At which biaxial strain in the (100) plane does the minimum direct gap of SrZrAl6O12 (C2) come to 5.722 eV, within 0.020 eV? Calculations with HSE06@PBE in GPAW answer this. All calculations used structures that had been relaxed beforehand with PBE. Calculations can be run only at the following settings: -3, -2, -1 and 0 %.

Starting at −3 %, the calculation gives 5.873 eV.

The starting setting sat at the edge of what is available, and the value it produced is too high. That leaves only settings on one side. Running −1 % next gives 5.565 eV.

A linear estimate from the last two runs puts the target at about −2.0 %. We run the nearest available setting, −2 %, and get 5.727 eV.

The value falls within the tolerance of the target, which completes the search in three runs.

The runs discussed so far are summarized below, in the sequence in which they were performed.

| strain (%) | minimum direct gap (eV) |
|---|---|
| −3 | 5.873 |
| −1 | 5.565 |
| −2 | 5.727 |